A search among crystals that contain germanium for a given minimum direct gap

The search looks among 16 crystals that contain germanium for one with a minimum direct gap of 4.479 eV ± 0.100 eV. Candidates are calculated one by one with HSE06@PBE in GPAW 26.7.0. The structures had been relaxed with r2SCAN before these calculations.

Known values of mean atomic mass for all candidates:

```
candidate  structure  mean atomic mass (u)
SiGe3          P-4m2                 61.49
Ge2SnS2O4         P1                 43.57
Si5Ge3Sn2         Cm                 59.57
SiGe2           Imma                 57.78
Cd2SiGeO6         R3                 42.15
In2SiGeO7         Cm                 40.21
Si5GeP8           Cc                 32.92
SiGeO4            Cc                 27.45
Si11Ge            C2                 31.80
Cd4SiGeO8       P2/m                 48.45
Hf3Ge3N8         P-6                 61.82
NaAgGeS3        P2_1                 49.95
Si2GeSn        P-4m2                 61.88
Zr3Ge3N8          C2                 43.12
BaHgGeSe4       Ama2                103.78
KSrGeO3F       P-6m2                 38.05
```

Among crystals that contain germanium, a higher mean atomic mass has mostly gone with a smaller minimum direct gap in earlier results, and the search uses this as a guide.

1. The first candidate is SiGe2, with a minimum direct gap of 0.977 eV.
2. To bring the value up, SiGeO4 is chosen for its lower mean atomic mass of 27.45 u. It yields 6.644 eV.
3. From a straight line through the last two points, the target lies at a mean atomic mass of about 39.04 u, so KSrGeO3F, the nearest remaining candidate at 38.05 u, is next and gives 4.475 eV.

With this result the crystal in question is found, after three runs.